# Finding the strain along [010] under uniaxial stress that gives CoWSi (Amm2) a chosen volume per atom

For CoWSi (Amm2), we look for the strain along [010] under uniaxial stress at which the volume per atom equals 12.31 Å³ within 0.01 Å³. Each run uses PBE in VASP. Our calculations admit no settings other than -1.6, -0.8, 0, +0.8 and +1.6 %.

The first run, at 0 %, gives 12.36 Å³. The value so far is too high. Since stretching a crystal usually gives it more volume, the next run moves to −1.6 %, which gives 12.26 Å³.

A straight line through the two latest runs meets the target near −0.80 %. The closest setting on offer is −0.8 %. It returns 12.31 Å³. The value falls within the tolerance, which concludes the search.